We look among 9 crystals of three elements for one whose band gap is 1.583 eV, to within 0.090 eV. Each candidate is calculated separately with PBE0@PBE in GPAW. The crystal structures were relaxed beforehand with r2SCAN, a different method from the one used here.

Each candidate with its mean atomic mass, which we already have:

| candidate | mean atomic mass (u) |
|---|---|
| CaAl2C2 (P-3m1) | 23.6 |
| AgPO3 (R3m) | 37.4 |
| HfSnO4 (I4_1/amd) | 60.2 |
| Al3SbAs2 (C222_1) | 58.8 |
| Cd4HgSe5 (P6_3mc) | 104.5 |
| SiSn3O8 (P2/m) | 42.7 |
| Cd6TeSe5 (Cm) | 99.7 |
| Si7GeC8 (P3m1) | 22.8 |
| Sr3Si2As4 (C2/c) | 68.7 |

Among crystals of three elements, a higher mean atomic mass has mostly gone with a smaller band gap in earlier results, so the search uses that.

Starting with HfSnO4, we get a band gap of 4.930 eV. Too high, so we go to a higher mean atomic mass: Cd4HgSe5 (104.5 u), which gives 1.585 eV. That matches the target of 1.583 eV, so this crystal is the one, found after two runs.